## The volume per atom of Al3SbAs2 (P3m1) as a function of biaxial strain in the (10-10) plane

For Al3SbAs2 (P3m1), the biaxial strain in the (10-10) plane is sought at which the volume per atom equals 25.35 Å³ within a tolerance of 0.03 Å³. The volume per atom is calculated with r2SCAN using the unnamed plane-wave code. Calculations are available only at 0, +0.5, +1 and +1.5 %.

At 0 %, the starting point, the calculation gives 24.99 Å³. The value obtained so far is too low. Since stretching a crystal usually gives it more volume, the next setting is +1 %, which gives 25.33 Å³. With 25.33 Å³ at +1 %, the target is met. In total, two runs were needed.